How the biaxial strain in the (0001) plane was adjusted to set the density of HfAlC2 (R-3m)

The task was to find the biaxial strain in the (0001) plane that brought the density of HfAlC2 (R-3m) to 8.220 g/cm³, within 0.020 g/cm³. Each run was an LAK calculation done in VASP. We could only run calculations at -1, 0, +1 and +2 %, so we limited the search to these settings.

Our first run was at 0 %. It gave 8.433 g/cm³.
At this point the value was too high. We knew that stretching a crystal usually lowers its density, so we chose +1 % as the next setting, on the side that this pointed to. It gave 8.326 g/cm³.
A straight line through the last two runs reached the target at about +2.0 %. The nearest setting available was +2 %, which gave 8.223 g/cm³.
The value lay within the tolerance, and the search was complete after three runs.